For LaTiO3 (cubic perovskite), we seek the biaxial strain in the (001) plane that brings the mean nearest-neighbour distance to 2.096 Å, allowing a deviation of 0.002 Å. The values come from VASP calculations with r2SCAN. Calculations are available at -2.4, -1.2, 0, +1.2 and +2.4 % and at no other settings.

Starting at 0 % gives a value of 2.131 Å. With the current result too high, the next step follows from the fact that stretching a crystal usually moves its atoms apart. That step is −2.4 %, and its value is 2.097 Å. Here the result agrees with the target of 2.096 Å to within the tolerance, and the search closes after two runs.